## Locating a chosen shear modulus among crystals with the cubic perovskite structure

The task is to find, among 11 crystals with the cubic perovskite structure, one whose shear modulus is 100.1 GPa within 2.0 GPa. Candidates are calculated one by one with LDA, using SIESTA 5.4.2.

Earlier calculations give the mean nearest-neighbour distance of each candidate, as listed in the following table.

```
candidate  mean nearest-neighbour distance (Å)
BaMoO3                                   2.161
BaSiO3                                   2.034
NaTaO3                                   2.119
SrGeO3                                   2.054
CaNbO3                                   2.142
TaAgO3                                   2.120
SrZrO3                                   2.219
BaTiO3                                   2.136
KTaO3                                    2.137
PbTiO3                                   2.109
LiTaO3                                   2.110
```

Earlier results for crystals with the cubic perovskite structure show that those with a larger mean nearest-neighbour distance mostly have a lower shear modulus. This trend guides the choice of candidates.

The first candidate is CaNbO3, whose shear modulus comes out at 70.1 GPa.

Since the value falls short of the target, the search moves to SrGeO3, whose mean nearest-neighbour distance of 2.054 Å is smaller. Its result is 140.3 GPa.

A linear estimate from the two latest results places the target near a mean nearest-neighbour distance of 2.104 Å. Among the remaining candidates, PbTiO3 (2.109 Å) is closest, and its result is 108.0 GPa.

According to a straight line through the two most recent results, the target corresponds to a mean nearest-neighbour distance of about 2.122 Å. Of the crystals not yet calculated, TaAgO3, with 2.120 Å, lies nearest, and it gives 101.3 GPa.

Here the target of 100.1 GPa is met, and the crystal in question has been found after four runs.